### Finding the biaxial strain in the (110) plane that gives Si (diamond) its wanted band gap

Calculations with PBEsol in ABINIT tell us at which biaxial strain in the (110) plane the band gap of Si (diamond) equals 0.37 eV within 0.01 eV. The available runs use 0, +1.2, +2.4 and +3.6 %, and nothing lies in between.

The first run, at 0 %, gives 0.47 eV. The search starts at the end of the available range, but the value there is too high. As a result, every remaining candidate lies on one side, and +2.4 % comes next. It yields 0.27 eV. A linear estimate from the last two runs puts the target near +1.2 %. We run the nearest available setting, +1.2 %, and obtain 0.37 eV. That is close enough to the target of 0.37 eV, and the search ends here.